Shear strain between [010] and [001] needed to reach a target minimum direct gap for BaSrZr2O6 (Amm2)

At which shear strain between [010] and [001] does the minimum direct gap of BaSrZr2O6 (Amm2) reach 3.68 eV, within 0.01 eV? Calculations with PBE in CP2K 2026.2 answer this. Structures used here were relaxed beforehand with PBEsol. Runs are possible only at 0, +1.5, +3 and +4.5 %.

Starting at 0 % yields 3.59 eV. Starting from an extreme setting gave a value that was too low. That leaves settings on one side only, and +1.5 % comes next, with a result of 3.61 eV. That step went the right way but not far enough, so +3 % is next. It gives 3.68 eV. This falls within the tolerance, so the search for 3.68 eV ends with three runs.